At what share of Ge replaced by Si does the band gap of NbCoGe (half-Heusler) come to 1.145 eV, within 0.010 eV? To answer this, we carried out OFR2 calculations with VASP. The setting can take only the values 0, 25, 50, 75 and 100 %, and no other values were available for the calculations.

We started at 0 %, which gives 1.223 eV. Because the first run was made at an extreme setting and its value came out too high, the search can move in one direction only. With 50 %, the result is 1.040 eV.

A straight line through the last two runs reaches the target at about 21 %. The nearest available setting is 25 %, which gives 1.139 eV. This is within the tolerance, so the search is complete.